**Volume per atom of TaNi2 (I4/mmm) as a function of strain along [110] under uniaxial stress**

For TaNi2 (I4/mmm), we searched for the strain along [110] under uniaxial stress at which the volume per atom equals 13.077 Å³ to within 0.010 Å³, using PET-MAD-S 1.6 as implemented in UPET 0.3.1. Only the settings -1, 0, +1 and +2 % are accessible in these calculations.

A first run at 0 % gives 12.918 Å³. At this point the value is too low. It is known that stretching a crystal usually gives it more volume. Following this, we chose +1 %, which gives 12.995 Å³.

A straight line through the last two runs reaches the target at about +2.1 %. The nearest available setting is +2 %, which gives 13.077 Å³. That result lies within the tolerance, so the search stops after three runs.